### Finding the biaxial strain in the (100) plane that gives PtGe2 (Pnnm) the wanted volume per atom

We looked for the biaxial strain in the (100) plane at which the volume per atom of PtGe2 (Pnnm) comes to 18.34 Å³, give or take 0.02 Å³. All runs were done with PBE in GPAW. Runs exist for -1, -0.5, 0, +0.5 and +1 % and for no other settings.

The first run, at 0 %, gives 18.19 Å³. So far the result is too low. We know that stretching a crystal usually gives it more volume, so the search moves to +0.5 %. That run gives 18.28 Å³.

The last two points, joined by a straight line, hit the target at about +0.83 %. At +1 %, the nearest setting on offer, the result is 18.35 Å³. This lands within the tolerance around the target of 18.34 Å³, so no further runs are needed.